### Candidates for a given band gap among crystals of space group I-4

Among 13 crystals of space group I-4, a crystal with a band gap of 0.88 eV, within 0.10 eV, is sought. Candidates are calculated one after the other with HSE06 in the unnamed code. Before the values were calculated, the structures were relaxed with r2SCAN. The table below lists the known mean atomic mass of each candidate.

| candidate | mean atomic mass (u) |
|---|---|
| AlGaAg2S4 | 55.09 |
| MgCdSn2P4 | 62.25 |
| TiSnS4 | 49.14 |
| Mg2VGaP4 | 36.65 |
| Zr2HfTiO8 | 44.73 |
| ZnCu2GeTe4 | 96.94 |
| In2CuAuS4 | 77.30 |
| Ga2CuAuS4 | 66.03 |
| GaCuHg2S4 | 82.84 |
| ZnCu2PbSe4 | 89.44 |
| ZnCu2SiSe4 | 67.06 |
| Sc2TaVO8 | 37.48 |
| MoSnS4 | 57.15 |

For crystals of space group I-4, it is known from earlier results that a higher mean atomic mass mostly goes with a smaller band gap. Candidates are chosen with this in mind.

A first calculation was made for Sc2TaVO8, giving 4.01 eV. That is too high, so the next candidate should have a higher mean atomic mass: In2CuAuS4, with a mean atomic mass of 77.30 u. It gives 0.82 eV. The target of 0.88 eV is met by this crystal, so the search is ended here.